The volume per atom of crystals that contain titanium and the choice of a suitable crystal

Using PBEsol in the unnamed code, the volume per atom is calculated for one candidate after another, in order to find which of 11 crystals that contain titanium reaches 10.54 Å³ within 0.20 Å³.

The candidates are listed below together with their known mean atomic mass.

```
candidate    structure  mean atomic mass (u)
Ti2NiSi2Ge          C2                    47
SrTiGeO5        P2_1/c                    36
TiPd6Si3Ge3      P-6m2                    76
Ti4AlRu5        P4/mmm                    72
La3Ti2RuO9      P4/mmm                    51
Ti3NbSi3Ge          Pm                    49
Ti3Cr2N5          C2/m                    32
CdTiO3             R3c                    42
Ti2TaSi2        P4/mbm                    67
Ti4Ni3PdSi4         Pm                    49
TiTaC              R3m                    80
```

Among crystals that contain titanium, a higher mean atomic mass has in earlier results mostly gone with a larger volume per atom, and the search is guided accordingly.

1. Starting with Ti4Ni3PdSi4, the calculated volume per atom is 13.22 Å³.
2. Since the value is too high, a candidate with a lower mean atomic mass is chosen, namely Ti3Cr2N5 (32 u). The calculation gives 8.93 Å³.
3. The last two results suggest, by a linear estimate, a mean atomic mass of about 38 u. SrTiGeO5 is closest among those left, at 36 u. It yields 12.71 Å³.

Since the required mean atomic mass should lie between 32 u and 36 u, as the results and the guiding rule indicate, and since no untried candidate has a mean atomic mass in that interval, the search closes without a result. The closest value found was Ti3Cr2N5's, 8.93 Å³.